The task was to determine at which pressure AlSb (zinc blende) has a band gap of 1.137 eV to within 0.006 eV. I answered it with LDA runs in SIESTA. Only the settings 0, 1.5, 3 and 4.5 GPa are open to me for calculations.

Starting point: 0 GPa, result 1.181 eV. I started at the end of the available range and got a value that was too high. That leaves only the settings on one side, and I continued with 1.5 GPa, which gave 1.138 eV. The result lies within the tolerance of the target, so no further runs are needed.